### Finding the thickness of a film with (110) faces at which TaC (rock salt) reaches a given surface energy

The task is to find the thickness of a film with (110) faces for which the surface energy of TaC (rock salt) equals 3.65 J/m², allowing 0.01 J/m². Runs are done with r2SCAN in the unnamed plane-wave code. Only 4.7, 7.8, 11 and 14.1 Å can be run, and nothing else is available.

The first calculation, at 14.1 Å, comes out at 3.43 J/m².

A value below the target at the end of the range leaves only one direction open. The run with 11 Å comes next and gives 3.45 J/m².

Still short of the target after the last step, so further in the same direction, to 7.8 Å. Result: 3.50 J/m².

The change was in the right direction but too small. Continued to 4.7 Å, which gives 3.65 J/m².

This is close enough to 3.65 J/m², so the search ends here, after four runs.